# A search among crystals of space group P4/mmm for a crystal with a given formation energy

Among 11 crystals of space group P4/mmm, we seek one whose formation energy equals -2.8180 eV/atom within 0.1000 eV/atom. The formation energy is computed with RPA@r2SCAN in VASP, for a single candidate per run. Before these calculations, all structures were relaxed with r2SCAN.

For every candidate, the mean atomic mass is known beforehand. It is given in the following table.

| candidate | mean atomic mass (u) |
|---|---|
| Sr2SiGeO6 | 37.19 |
| K2TaNbO6 | 44.80 |
| TiAl2Ni | 40.13 |
| Al2CuRu | 54.64 |
| AlCuRh2 | 74.09 |
| Nb3Co2Cu | 76.69 |
| Al4GaIr5 | 113.88 |
| ZnCuO2 | 40.23 |
| In2Ir | 140.62 |
| NbAl | 59.94 |
| CoW | 121.39 |

Among crystals of space group P4/mmm, a higher mean atomic mass mostly goes with a higher formation energy, as earlier results show. We use this to choose which candidate to calculate.

Run 1: AlCuRh2, which gives -0.5210 eV/atom. That is too high, so a crystal with a lower mean atomic mass is next: Sr2SiGeO6, with a mean atomic mass of 37.19 u. It gives -2.7741 eV/atom. This value matches the target of -2.8180 eV/atom, so the crystal is the one sought, and we stop here.